**CrGe2Se3 (Immm): setting the formation energy by means of share of Se replaced by S**

The aim is to find the share of Se replaced by S at which the formation energy of CrGe2Se3 (Immm) reaches -0.318 eV/atom, within 0.004 eV/atom. This is determined by calculations with r2SCAN in GPAW. The set of admissible settings is restricted to 0, 33.3, 66.7 and 100 %.

Starting at 66.7 %, the value obtained is -0.345 eV/atom. The value falls short of the target, but one run alone does not indicate the direction of change. A second calculation at 0 % gives -0.301 eV/atom. From the last two points, a linear estimate puts the target at roughly 26 %. Using 33.3 %, the nearest available setting, the calculation gives -0.316 eV/atom. This result is within the tolerance, and the search ends after three runs.